Strain along [11-20] under uniaxial stress required for a target uniaxial stress in Mg3Sb2 (P-3m1)

The task is to find the strain along [11-20] under uniaxial stress at which the uniaxial stress of Mg3Sb2 (P-3m1) reaches 0.55 GPa, within 0.10 GPa. This is determined by calculations with r2SCAN in GPAW. Settings other than -2, -1, +1 and +2 % cannot be run.

A first calculation at -1 % yields -0.55 GPa. Given that the present value is too low and that more stretching needs more tensile stress, the appropriate next setting is +1 %. It gives 0.51 GPa. This is within the tolerance, and the search ends.